Searching among crystals of space group R3m for a target effective hole mass

Out of 12 crystals of space group R3m, I looked for one with an effective hole mass of 1.021 mₑ, within 0.090 mₑ. Each candidate was calculated in turn using PBEsol in CP2K. For each of the candidates, the minimum direct gap is known from previous calculations. These values are given below.

\begin{tabular}{lr}
\hline
candidate & minimum direct gap (eV) \\
\hline
TiSnPb2O6 & 2.332 \\
GaAlAs2 & 0.638 \\
AlInCdO4 & 1.053 \\
GaAlP2 & 1.702 \\
K4CdAsP & 0.812 \\
MgAlGaO4 & 2.842 \\
Cd2Pb3Te2S3 & 0.755 \\
Al8As5P3 & 1.978 \\
CsBrO3 & 3.721 \\
KBrO3 & 3.259 \\
Si4SnC5 & 2.266 \\
RbBrO3 & 3.482 \\
\hline
\end{tabular}

For crystals of space group R3m, earlier results suggest that a larger minimum direct gap usually goes with a larger effective hole mass. This trend helped to decide which candidate to try next.

First, Si4SnC5 was calculated, and the result is 0.612 mₑ.

The value is below the target, so the next candidate has a larger minimum direct gap. This is MgAlGaO4 (2.842 eV), which gives 1.015 mₑ.

As this falls within the tolerance, this crystal is the one sought, and no further crystals were examined.